# Search for the pressure that gives AlAs (zinc blende) a target band gap

The pressure is to be found at which AlAs (zinc blende) has a band gap of 1.255 eV, within 0.007 eV. Calculations are done with PBEsol in GPAW 26.7.0. Only the settings 0, 2, 4 and 6 GPa can be used for runs.

A first run at 0 GPa gives 1.340 eV.

An extreme setting was used first and produced a result above the target. Only one side of the range is left to search. 4 GPa gave 1.251 eV. With this, the target of 1.255 eV is matched within the tolerance. The search ends here.